Which of the crystals of space group R-3m has the refractive index we want

The goal: among 12 crystals of space group R-3m, find a refractive index of 2.514. Within 0.040 is fine. The refractive index comes from PBEsol, run in VASP, candidate by candidate. Here is what earlier calculations give for the band gap of each candidate.

| candidate | band gap (eV) |
|---|---|
| LuAgO2 | 2.16 |
| BaZnC2O6 | 2.98 |
| LiYSe2 | 1.34 |
| BaCdC2O6 | 2.67 |
| K2BrCl | 4.50 |
| NaAgCl2 | 2.38 |
| NaAgF2 | 1.28 |
| NaAgBr2 | 1.99 |
| Hf2AgN3 | 1.63 |
| Si5GeN8 | 2.33 |
| CsBiS2 | 1.22 |
| NaYSe2 | 1.71 |

In crystals of space group R-3m, earlier results link the two the other way round. A larger band gap mostly means a lower refractive index. We let that steer the choice. We start with NaAgCl2. Its refractive index comes out at 1.890. Too low. So next we want a smaller band gap. That's CsBiS2, at 1.22 eV. It gives 2.821. Put a straight line through the last two results. It puts the target at a band gap of about 1.60 eV. Of those left, Hf2AgN3 comes closest, at 1.63 eV. It gives 3.115. The rule of thumb didn't hold for Hf2AgN3. Its result is further from the target. The band gap alone doesn't decide it. We carry on. Since we are above the target, we move to a larger band gap. The candidate is Si5GeN8 (2.33 eV), and it gives 2.357. The straight line through the last two results hits the target near 2.19 eV in band gap. Of the crystals left, LuAgO2 is nearest, with 2.16 eV. It comes out at 2.319. The result for LuAgO2 moved away from the target. That goes against the rule of thumb. So the band gap isn't all that counts. We keep going. With the result too low, NaYSe2 is chosen for its smaller band gap of 1.71 eV. It yields 2.492. This crystal fits. The search ends here.